This memo sets out a search for the share of Cl replaced by Br giving CuCl (zinc blende) a density of 5.199 g/cm³ within 0.050 g/cm³, using PET-OMAD-S+D3(BJ) calculations in UPET 0.3.1. The settings that can be calculated are 0, 25, 50, 75 and 100 %. Values in between cannot be run.

Starting at 75 %, the value obtained is 5.442 g/cm³. That is too high. To establish the direction, a second run at 100 % was made, giving 5.665 g/cm³. On a linear estimate the target lies at roughly 48 %, so the next run was at 50 %. It gives 5.193 g/cm³. That lies within tolerance, and no further runs are needed.